**Search over biaxial strain in the (001) plane for the target volume per atom of ZrH (P4_2/mmc)**

The goal is the biaxial strain in the (001) plane that brings the volume per atom of ZrH (P4_2/mmc) to 12.905 Å³, with a tolerance of 0.010 Å³. The runs use PBEsol in VASP. We can run calculations only at -0.8, 0, +0.8 and +1.6 %.

The first run, at -0.8 %, gives 12.622 Å³. Because stretching a crystal usually gives it more volume, a result that is too low points to +0.8 % as the next setting. That run gives 12.809 Å³. A straight line through the two latest results meets the target near +1.62 %, so the next run uses +1.6 % and returns 12.903 Å³. The result matches the target of 12.905 Å³ within the tolerance, and the search stops after three runs.

All runs described above appear in the table below, in the order in which they ran.

| strain (%) | volume per atom (Å³) |
|---|---|
| -0.8 | 12.622 |
| 0.8 | 12.809 |
| 1.6 | 12.903 |